Target: an effective hole mass of 0.4 mₑ, give or take 0.1 mₑ. Candidates: 14 crystals that contain iodine. Method: PBEsol in Quantum ESPRESSO 7.5, one crystal per run.

For every candidate, the band gap is available from earlier calculations. They are listed below.

| candidate | structure | band gap (eV) |
|---|---|---|
| Cu4I3Cl | P-43m | 0.880 |
| Cs4IBr3 | Im-3m | 4.135 |
| K3NaI4 | Pm-3m | 3.510 |
| CaI2 | Pnnm | 3.333 |
| CuI | zinc blende | 1.166 |
| Rb4IF3 | Pm-3m | 4.274 |
| CsI | rock salt | 3.914 |
| NaLiI2O6 | Pc | 2.250 |
| Na2SnPbI6 | P4/mmm | 0.506 |
| Ca6As2PI3 | C2/m | 1.401 |
| SrLi4Se2I2 | P4/mmm | 2.005 |
| RbPbI2Br | P4/mmm | 1.195 |
| Li2CuI3 | P-3m1 | 1.609 |
| Na4I3Cl | Pm-3m | 3.788 |

Among crystals that contain iodine, a larger band gap has mostly gone with a larger effective hole mass in earlier results, so the search uses that.

We start with Cs4IBr3, which gives 0.9 mₑ.

Since that is too high, we pick a crystal with a smaller band gap, namely NaLiI2O6 at 2.250 eV. It gives 1.5 mₑ.

The result for NaLiI2O6 moved away from the target, against the rule of thumb. So the band gap is not all that counts. The search goes on. Since that is too high, we pick a crystal with a smaller band gap, namely Na2SnPbI6 at 0.506 eV. It gives 0.1 mₑ.

The last two results, on a straight line, point to a band gap of about 0.880 eV. Cu4I3Cl is closest with 0.880 eV and gives 0.4 mₑ.

So this is the crystal we were looking for.